For Bi2Te3 (R-3m), the biaxial strain in the (0001) plane giving an in-plane stress of 0.904 GPa within 0.100 GPa is located with PBE+D3(BJ) calculations in Quantum ESPRESSO 7.5. The settings available for runs are limited to -1.5, -0.75, +0.75 and +1.5 %.

Starting at −0.75 %, the result is −0.504 GPa.

It is known that more stretching needs more tensile stress. With the current value too low, +0.75 % was therefore chosen next, and 0.437 GPa was obtained.

Linear estimation from the last two runs gives about +1.49 %. The run is made at +1.5 %, the closest available, with the result 0.891 GPa.

This result lies within the tolerance of the target value, so no further runs were made.